We want to find, among 11 crystals of 5 elements, one with a minimum direct gap of 5.59 eV give or take 0.10 eV. Each candidate is calculated in turn using VASP with PBEsol. Here is the volume per atom for each candidate, as found in earlier calculations.

```json
[
  {"candidate": "Mg3ZnTeSe2S", "structure": "Amm2", "volume per atom (Å³)": 25.8},
  {"candidate": "BaGaBO3F2", "structure": "P6_3/m", "volume per atom (Å³)": 12.2},
  {"candidate": "CaMg2ZnCd2O6", "structure": "Cm", "volume per atom (Å³)": 14.1},
  {"candidate": "BaMgWMoO8", "structure": "I-4", "volume per atom (Å³)": 13.6},
  {"candidate": "Ag2HgSiTe3O", "structure": "Cm", "volume per atom (Å³)": 27.4},
  {"candidate": "BaMgCdTeO6", "structure": "F-43m", "volume per atom (Å³)": 12.6},
  {"candidate": "KLiTaNbSe6", "structure": "R3", "volume per atom (Å³)": 23.7},
  {"candidate": "Mg4SiGeSn2N8", "structure": "P1", "volume per atom (Å³)": 12.5},
  {"candidate": "RbKInAgCl6", "structure": "F-43m", "volume per atom (Å³)": 27.2},
  {"candidate": "Ca2MgCd2HgO6", "structure": "Cm", "volume per atom (Å³)": 15.1},
  {"candidate": "Ta2BiPTe4O4", "structure": "Cm", "volume per atom (Å³)": 22.6}
]
```

For crystals of 5 elements, earlier calculations suggest that as volume per atom rises, minimum direct gap tends to fall. The choice of the next candidate follows this trend.

Our first calculation is for BaMgWMoO8, with a result of 3.16 eV.

Too low, so we pick a candidate with a smaller volume per atom. BaGaBO3F2 has 12.2 Å³ and gives 5.54 eV.

The result lies within the tolerance, which makes this crystal the answer.